Calculations with rigid-ion Morse in LAMMPS 22 Jul 2025 serve to determine the share of Sn replaced by Zr at which BaSnO3 (cubic perovskite) reaches a density of 6.50 g/cm³, within 0.05 g/cm³. Calculations can be carried out only at the following settings: 0, 33.3, 66.7 and 100 %.

The first run, at 100 %, gives 6.21 g/cm³.

Because the opening run used the extreme setting and fell short of the target, the remaining options all lie on one side of it. Next in line is 66.7 %, with a result of 6.53 g/cm³.

This is within the tolerance of the target, and the search ends.